# Which of the crystals that contain sulfur has the wanted transverse speed of sound

The task: among 13 crystals that contain sulfur, find a crystal with a transverse speed of sound of 2.61 km/s, within 0.04 km/s. UPET 0.3.1 with PET-OMat-S calculates one candidate after another.

For each candidate, the volume per atom is already known from earlier calculations:

| candidate | structure | volume per atom (Å³) |
|---|---|---|
| ZnS | wurtzite | 20.23 |
| TiSnS4 | Imma | 22.35 |
| Ni3SeS | R3 | 14.21 |
| Mg2ZnCdS4 | P3m1 | 23.12 |
| In2CuAgSe2S2 | C2 | 25.16 |
| ZnCd2HgSe2S2 | Pm | 26.58 |
| Sn4Te3S | Pm-3m | 31.04 |
| NaAlHg2S4 | I-42m | 25.05 |
| TlAgTeS | P1 | 31.06 |
| La2TeS2 | P-3m1 | 30.55 |
| Pb2TeS | P4/mmm | 31.54 |
| SiSn3S8 | C2 | 28.09 |
| MgCdSeS | Pmm2 | 26.41 |

Among crystals that contain sulfur, a larger volume per atom mostly goes with a lower transverse speed of sound, as earlier results show. The search uses this to choose its candidates.

1. For ZnCd2HgSe2S2, the first candidate, the calculated transverse speed of sound is 1.80 km/s.
2. The value falls short, so the search moves to a smaller volume per atom. ZnS, at 20.23 Å³, returns 2.95 km/s.
3. A linear estimate gives a volume per atom of about 22.11 Å³. TiSnS4 comes nearest among the remaining candidates, with 22.35 Å³, and its result is 2.64 km/s.

That matches the target of 2.61 km/s, and the search stops after three runs.